The task is to find the biaxial strain in the (0001) plane at which Al3P2N (P3m1) has an in-plane stress of 6.0 GPa. A deviation of 0.7 GPa is allowed. Each run uses r2SCAN in VASP 6.6.1. Settings in between cannot be run. The allowed settings are -3, -1.5, +1.5 and +3 %.

The first run is at -1.5 %. It gives -3.4 GPa. Our value is too low. It is known that more stretching needs more tensile stress. This points to +1.5 % as the next setting. With +1.5 %, the value is 3.2 GPa. Draw a straight line through the last two results. It meets the target near +2.8 %. The closest setting we can use is +3 %, which gives 6.0 GPa. The value lies within the tolerance. We stop after three runs.